Our task is to find a crystal. It should have an elastic constant C11 of 148.28 GPa, within 10.00 GPa. The candidates are 12 crystals of two elements, and we calculate them one by one with SevenNet-0 in SevenNet.

For each candidate, the volume per atom has been calculated before. These values are collected below.

```
candidate    structure  volume per atom (Å³)
RbCl         rock salt                37.808
ZrV2       cubic Laves                16.611
Co2Ni        CdI2 type                10.879
Th2Al           I4/mcm                28.212
GaAs       zinc blende                23.779
ZnCu         CsCl type                12.977
ThSn3       Cu3Au type                26.956
LiCl       zinc blende                21.112
Co5Cu3            R-3m                11.391
Si9Sn              I-4                21.476
TaN             I4_1md                10.975
Al2Co        CdI2 type                13.672
```

For crystals of two elements, a larger volume per atom mostly goes with a lower elastic constant C11. Earlier results show this. It helps us pick the next candidate.

The first candidate is Al2Co. Its elastic constant C11 comes out as 213.27 GPa.

The result is above what we want. We turn to LiCl, which has a larger volume per atom of 21.112 Å³. Its calculation gives 27.35 GPa.

A straight line through the last two results puts the target at a volume per atom of about 16.273 Å³. Of the remaining candidates, ZrV2 comes nearest (16.611 Å³), and it gives 145.10 GPa.

Here we have found the crystal we were looking for. No more candidates need checking.